The density of WS2 (P6_3/mmc) as a function of biaxial strain in the (0001) plane

We search for the biaxial strain in the (0001) plane that brings the density of WS2 (P6_3/mmc) to 7.662 g/cm³ within 0.020 g/cm³, using rev-vdW-DF2 in Quantum ESPRESSO. Runs are available at -0.75, 0, +0.75 and +1.5 % and at no other setting.

A first calculation at 0 % gives 7.627 g/cm³. With the value too low, the study turns to the side that the physics favours, because stretching a crystal usually lowers its density. It runs -0.75 % and obtains 7.719 g/cm³. Between -0.75 % and 0 %, two adjacent settings, the result passes through 7.662 g/cm³. Neither setting comes within the tolerance, and the search ends here. 0 % lies closest with 7.627 g/cm³. A straight line through both results meets the target at about -0.29 %.